We determine the biaxial strain in the (100) plane for which the minimum direct gap of Si3Ge3N8 (Pm) comes to 3.417 eV, within 0.009 eV, by a sequence of calculations with PBE+D3(BJ) in CP2K 2026.2. The crystal structures had previously been relaxed with PBE. At settings other than -1.5, -0.75, 0, +0.75 and +1.5 %, no runs could be done.

Starting at 0 %, one obtains 3.339 eV. This value is too low. Since a single run does not indicate in which direction to proceed, a second run is made at +1.5 %. It gives 3.170 eV. Drawing a straight line through the two most recent results gives an estimate of about -0.69 %. At the nearest available setting, -0.75 %, the value is 3.397 eV. Since the result moved toward the target without reaching it, the next run is made further on, at -1.5 %. It yields 3.440 eV. The search ends without a setting that satisfies the tolerance. The results for -1.5 % and -0.75 %, which are neighbours in the available range, enclose the target of 3.417 eV. The closer one belongs to -0.75 % and equals 3.397 eV. The linear estimate for the target is -1.10 %.